Among 15 crystals that contain aluminium, we seek a band gap of 2.2 eV, within 0.1 eV. Each trial is one G0W0@PBE calculation in VASP 6.6.1. A separate method, PBE, was used to relax the structures first.

Each candidate's mean atomic mass is available from the start:

```
candidate  structure  mean atomic mass (u)
ScAl3N4           Pm                  22.7
ScAlN2        Pmn2_1                  25.0
InAlSb2          R3m                  96.3
TaAlPb2O6     P4/mmm                  71.8
Al3BAs4        P-4m2                  48.9
InAlN2         P-6m2                  42.5
AlIn2P3        I-4m2                  58.3
AlGa3P4         Amm2                  45.0
Sr2AlSbO6      Fm-3m                  42.0
Ga3AlN4           Cm                  36.5
YAl3N4          P3m1                  28.2
Al3As2P       Cmc2_1                  43.6
GaAl3N4        P-43m                  25.8
Al4Sb3P        P-43m                  63.0
YAlO3           R-3c                  32.8
```

Use the trend found earlier for crystals that contain aluminium: a higher mean atomic mass mostly means a smaller band gap.

1. Candidate 1 is AlIn2P3, which gives 1.8 eV.
2. To bring the value up, we choose a lower mean atomic mass. Al3BAs4 has 48.9 u and gives 1.5 eV.
3. Against the rule of thumb, Al3BAs4 lands further from the target. Clearly mean atomic mass alone does not decide, and we continue. Since the value is too low, Sr2AlSbO6 follows, its mean atomic mass being lower at 42.0 u. It yields 3.8 eV.
4. The last two results, on a straight line, meet the target at a mean atomic mass of about 46.8 u. Nearest among those left: AlGa3P4, 45.0 u, giving 2.2 eV.

The search ends here: this crystal is the one sought, after four runs.